## Search for the strain along [0001] under uniaxial stress that gives ZnHgSeS (R3m) the wanted minimum direct gap

The aim is to find the strain along [0001] under uniaxial stress at which ZnHgSeS (R3m) has a minimum direct gap of 0.389 eV (within 0.004 eV), using revPBE calculations carried out with GPAW. The geometries used here come from an earlier relaxation with PBEsol. At -1, 0, +1 and +2 %, and at no other setting, runs could be performed.

A value of 0.448 eV is obtained in the first run, at 0 %. To see which way to move from a value that is too high, the setting is changed to +1 %, where the result is 0.420 eV. A straight line through the last two runs reaches the target at about +2.1 %. The nearest available setting is +2 %, which gives 0.387 eV. This lies within the tolerance, so the search ends here.